Band gap screening across crystals of space group P-42m

Target: band gap equal to 0.7 eV within 0.1 eV, among 10 crystals of space group P-42m. Method PBEsol, code CP2K, one candidate per run. Structures were not relaxed at this level but taken from a PBE relaxation. Mean atomic mass is available for all candidates beforehand:

| candidate | mean atomic mass (u) |
|---|---|
| Zn2CdHgS4 | 71.5 |
| Li6WSiTe8 | 79.6 |
| Y2ScAlN4 | 38.2 |
| ScAlIn2N4 | 44.7 |
| Zr3HfO8 | 48.3 |
| ZrHf2TiO8 | 52.0 |
| Zr3HfSe8 | 90.3 |
| Zn2CdHgTe4 | 119.3 |
| ScAlGa2N4 | 33.4 |
| ScAlB2N4 | 18.7 |

Previous results for crystals of space group P-42m say that a higher mean atomic mass mostly means a smaller band gap, at least within this group. The search relies on that.

Zr3HfO8 first: 4.1 eV. Too high. Moving to a higher mean atomic mass, I ran Zr3HfSe8 (mean atomic mass 90.3 u) and got 0.4 eV. A straight line through the last two results puts the target at a mean atomic mass of about 86.9 u. The closest remaining candidate is Li6WSiTe8 (79.6 u), which gives 0.0 eV. For Li6WSiTe8 the value moved away from the target. The tendency with mean atomic mass does not hold here. Since the value is too low, a lower mean atomic mass is needed. Zn2CdHgS4, with 71.5 u, gives 0.7 eV. This crystal meets the target within the tolerance. Total: four runs.